Crystals that contain barium with a prescribed formation energy

Calculations with HSE06 in VASP, one candidate at a time, are to find which of 13 crystals that contain barium has a formation energy of -2.639 eV/atom within 0.090 eV/atom. The table below lists the mean nearest-neighbour distance of every candidate, taken from earlier calculations.

```
candidate,mean nearest-neighbour distance (Å)
BaTiS3 (cubic perovskite),2.596
Ba2TiNbO6 (Fm-3m),2.179
BaSiO3 (cubic perovskite),2.043
BaGeF6 (R-3m),1.930
BaLi2O2 (I4_1/amd),1.971
BaCa2PbBiSbS (I4mm),2.911
Ba4BiPO (I4mm),2.893
Ba4ClF7 (Pm),2.620
BaMg2AsP (P3m1),2.774
Ba3SrNi4O8 (Imm2),2.067
Ba2HfTiO6 (Fm-3m),2.170
BaCaSn2O6 (P4/mmm),2.199
Ba2Ca2BiAsS (I4mm),2.989
```

The choice is guided by earlier results for crystals that contain barium, in which the formation energy is mostly higher where the mean nearest-neighbour distance is larger.

The calculation for Ba2Ca2BiAsS, taken first, yields -1.462 eV/atom.

Too high. Moving to a smaller mean nearest-neighbour distance, the next candidate is BaTiS3 (2.596 Å), which gives -1.769 eV/atom.

Since the result is too high, BaCaSn2O6 is taken next, with its smaller mean nearest-neighbour distance of 2.199 Å. It gives -2.236 eV/atom.

Since the result lies above the target, the next candidate should have a smaller mean nearest-neighbour distance. The choice is BaSiO3 (2.043 Å), giving -2.610 eV/atom.

With this value inside the tolerance, the search is complete after four runs.